AlN (wurtzite): setting the band gap by biaxial strain in the (11-20) plane

The question is which biaxial strain in the (11-20) plane brings the band gap of AlN (wurtzite) to 5.78 eV, within 0.01 eV. Calculations with HSE06 in VASP answer it. Structure relaxation used a different method: r2SCAN. Runs are possible only at -2.25, -1.5, -0.75 and 0 %.

The first run, at 0 %, gives 5.61 eV. The first setting lay at the edge of the range. The resulting value was too low. The search could only continue in one direction. It continued with −0.75 %. The value there is 5.68 eV. A straight line through the last two runs reaches the target near −1.82 %. The nearest available setting is −1.5 %. It gives 5.73 eV. Fitting a straight line to the last two points puts the target at about −2.25 %. The run at −2.25 %, the nearest option, gives 5.78 eV. This is within the tolerance. The search ends.